This search targets a minimum direct gap of 3.566 eV (within 0.100 eV) among 10 crystals that contain oxygen. I calculate candidates one by one with SG4 in VASP. For the crystal structures, I relied on a prior relaxation performed with r2SCAN. The mean atomic mass is already known for every candidate and is listed below.

| candidate | mean atomic mass (u) |
|---|---|
| GaIn2Cu3O6 (C2/m) | 49 |
| ScIn2Cu3O6 (C2/m) | 47 |
| SrTiO3 (R3c) | 37 |
| Ba2Sr2P2O (I4/mmm) | 75 |
| Nb2O5 (C2/m) | 38 |
| HfGeN2O (Cc) | 59 |
| CaTiO3 (R3c) | 27 |
| CdTiO3 (R3c) | 42 |
| MgTiO3 (R3c) | 24 |
| AlIn2Cu3O6 (C2/m) | 45 |

Earlier results for crystals that contain oxygen show that those with a higher mean atomic mass mostly have a smaller minimum direct gap. I use this trend to guide the choice of the next candidate.

I start with SrTiO3, whose minimum direct gap comes out as 2.031 eV.

Since the value is too low, the next candidate should have a lower mean atomic mass. I take MgTiO3 (24 u), which yields 3.611 eV.

MgTiO3 reaches the target with 3.611 eV, after two runs in total.